The mean nearest-neighbour distance of HfMo2N3 (P-6m2) is to be brought to 2.1980 Å, within 0.0010 Å, by choosing the biaxial strain in the (10-10) plane. The calculations use UPET 0.3.1 with PET-OMat-S. Calculations can be done at -1.5, 0, +1.5 and +3 % and at no other setting.

Starting at 0 %, the result is 2.2088 Å.

It is known that stretching a crystal usually moves its atoms apart. With the current value too high, the search continues at -1.5 %, which yields 2.1978 Å.

The search ends here, after two runs: -1.5 % gives 2.1978 Å, close enough to 2.1980 Å.

Interpolation between the runs places an exact value of 2.1980 Å at about -1.47 %.